Using HSE06 in the unnamed plane-wave code, runs at several settings of share of Sn replaced by Pd are made until the lattice parameter c of SnO2 (rutile) lies within 0.0008 Å of 3.1822 Å. The setting must be one of 0, 6.25, 12.5 and 25 %, as no other runs are possible.

Run one is made at 25 % and gives 3.1723 Å. Result of the first run: too low, at an extreme setting. That leaves the settings on one side only. Next: 12.5 %, which gives 3.1787 Å.

From the last two runs, a linear estimate gives about 5.7 %. Of the settings available, 6.25 % is nearest: 3.1824 Å. That result is close enough to the target of 3.1822 Å, and the search stops after three runs.